For RbC8 (P6/mmm), which biaxial strain in the (0001) plane gives a mean nearest-neighbour distance of 1.6415 Å, to within 0.0020 Å? Calculations with PBEsol, run in Quantum ESPRESSO, will tell us. Calculations can only be run at the following settings: -2, -1, 0, +1 and +2 %.

We start at 0 %, which gives 1.6199 Å. At this stage the value is too low. We know that stretching a crystal usually moves its atoms apart, so we move to +1 % and obtain 1.6301 Å. A straight line through the last two runs reaches the target at about +2.1 %. The nearest available setting is +2 %, which gives 1.6427 Å. As this falls within the tolerance, we stop the search, having made three runs in total.